Finding the share of Pb replaced by Sn that gives CsPbBr3 (cubic perovskite) a chosen volume per atom

The task is to find the share of Pb replaced by Sn at which CsPbBr3 (cubic perovskite) has a volume per atom of 40.6 Å³, within 0.1 Å³. The calculations use PET-OMat-S+D3(BJ) in UPET 0.3.1. Results can be obtained at 0, 25, 50, 75 and 100 % only.

The first run is at 25 % and gives 41.1 Å³.

This is too high. One run does not show which way to go, so a second run follows at 0 %. It gives 41.6 Å³.

The linear estimate from the last two runs is about 50 %. The next run uses the nearest available setting, 50 %, and gives 40.6 Å³.

This is within the tolerance. The search ends.

Below is every run from this search, earliest first.

```
share replaced (%)  volume per atom (Å³)
25                                  41.1
0                                   41.6
50                                  40.6
```